We determine the pressure at which the volume per atom of SbAs3 (Pm) reaches 23.02 Å³ to within 0.04 Å³, using PBEsol calculations performed with the unnamed code. The set of settings at which runs were possible comprises 0, 0.5, 1 and 2 GPa and no others.

The first run, at 0 GPa, gives 23.29 Å³. The value obtained so far is too high. Since pressure lowers the volume per atom, the next run used 1 GPa, which gave 22.83 Å³. A linear estimate based on the last two runs places the target near 0.59 GPa. The closest available setting is 0.5 GPa, which yields 23.04 Å³. The result agrees with the target of 23.02 Å³ within the tolerance, which concludes the search.